**Biaxial strain in the (111) plane as a route to a target minimum direct gap in MgTe2 (Pa-3)**

This search looks for the biaxial strain in the (111) plane at which the minimum direct gap of MgTe2 (Pa-3) equals 1.462 eV, to within 0.009 eV. All runs are done with r2SCAN in VASP. Runs can only be done at -1.5, 0, +1.5 and +3 %.

Starting at 0 %, the calculation gives 1.394 eV.

The value is too low. With only one run the direction is unknown, so the next run is at -1.5 %. It gives 1.353 eV.

Drawing a straight line through the last two results puts the target near +2.5 %. The next run is at +3 %, the nearest setting available, and gives 1.480 eV.

Between 0 % and +3 % the value passes the target. A run at +1.5 % in that range gives 1.436 eV.

Among the available settings, none hits the target. The results for +1.5 % and +3 % bracket 1.462 eV, and these two settings are neighbours. The better of them is +3 %, with 1.480 eV. By linear interpolation, the target would be reached at roughly +2.4 %.

Below is a summary of all the runs, kept in the order in which they were done.

```json
[
  {"strain (%)": 0, "minimum direct gap (eV)": 1.394},
  {"strain (%)": -1.5, "minimum direct gap (eV)": 1.353},
  {"strain (%)": 3, "minimum direct gap (eV)": 1.480},
  {"strain (%)": 1.5, "minimum direct gap (eV)": 1.436}
]
```